This entry records the search for the biaxial strain in the (001) plane at which the elastic constant C33 of Li2CN2 (I4/mmm) reaches 157.2 GPa, within 3.0 GPa. Each run is a PBEsol calculation performed in Quantum ESPRESSO. Calculations are available only at the following settings: -3, -1.5, 0, +1.5 and +3 %.

The first run, at +1.5 %, gives 125.5 GPa. The value is too low, and one run alone does not indicate how the setting should change. A second calculation at 0 % yields 139.6 GPa. A straight line through the last two runs reaches the target at about −1.9 %. The nearest available setting is −1.5 %, which gives 155.3 GPa. With this result inside the tolerance, the search is complete after three runs.